### Tuning the strain normal to the plane of Zr2Hf4C3N3 (Cm) by biaxial strain in the (010) plane

The question is which biaxial strain in the (010) plane gives Zr2Hf4C3N3 (Cm) a strain normal to the plane of -1.20 %, allowing a deviation of 0.10 %. I answer it with the unnamed plane-wave code, at the PBE level. Only the settings -2.4, -1.2, +1.2 and +2.4 % are open to calculation.

Beginning with +1.2 %, I get -0.62 %. So far the result is too high. It is known that a crystal that is stretched in a plane usually gets thinner across it. This points me to +2.4 %, and that run gives -1.20 %. This result lies close enough to -1.20 %, and the search ends after two runs.